This search covers 9 crystals that contain arsenic. The target is a maximum zone-centre phonon frequency without LO shift of 265 cm⁻¹, within 10 cm⁻¹, calculated with PBEsol in VASP for one candidate at a time.

From earlier calculations, the candidates have the following values of mean nearest-neighbour distance.

```
candidate      structure  mean nearest-neighbour distance (Å)
Al2GaIn3As3P3         Cm                                 2.47
BaCa2As2          Cmc2_1                                 3.00
AlGa5As3P3          Pmm2                                 2.40
NiAsSe             P2_13                                 2.39
Al3BSb2As2          Amm2                                 2.37
Na2SnAs2S6           P-3                                 2.43
CaMg2AsP            P3m1                                 2.68
B2AsP              P-4m2                                 2.00
Al4As3P             Pmm2                                 2.42
```

Within crystals that contain arsenic, earlier data show that crystals with a larger mean nearest-neighbour distance mostly have a lower maximum zone-centre phonon frequency without LO shift. This is used to direct the search.

The search begins with CaMg2AsP. Its maximum zone-centre phonon frequency without LO shift is calculated as 309 cm⁻¹. The value lies above the target. The next candidate has a larger mean nearest-neighbour distance: BaCa2As2, at 3.00 Å, which gives 259 cm⁻¹. With the target at 265 cm⁻¹, this result is close enough, and the search concludes with this crystal.